We look for the share of Al replaced by Ga that brings the lattice parameter c of Al2Co (CdI2 type) to 6.0616 Å, with a tolerance of 0.0001 Å, using PBEsol calculations in VASP. Calculations can only be run at the following settings: 0, 5.56, 12.5 and 25 %.

At 12.5 %, the first calculation gives 6.0603 Å.

The value is too low. A second run, at 0 %, is needed to see which direction helps, and it gives 6.0616 Å. This is within the tolerance, so the search stops here.